Here the minimum direct gap of MgGeN2 (R-3m) should come out at 2.7 eV, within 0.1 eV. The unknown is the biaxial strain in the (0001) plane. We search for it with PBEsol runs in SIESTA 5.4.2. Bear in mind that the runs are limited to -1.5, 0, +1.5 and +3 %.

Run one, at 0 %, returns 2.5 eV.

That is too low. A second point is needed to see the trend. At -1.5 % the value is 2.7 eV.

The target is met, so the search finishes.